The question was at which biaxial strain in the (001) plane the strain normal to the plane of CoSi (P2_13) reached 0.83 %, within 0.08 %. We answered it with GFN1-xTB calculations in tblite 0.8.0. Runs were possible only at -1, -0.5, +0.5 and +1 %.

At +1 %, the first run gave -0.80 %. We had a value that was too low. The physics was clear: a crystal that is stretched in a plane usually gets thinner across it. So +0.5 % came next. Its result was -0.41 %. A linear estimate put the target at about -1.09 %. The next run used -1 %, the nearest setting. Result: 0.85 %. The result was close enough to the target of 0.83 %. The search ended after three runs.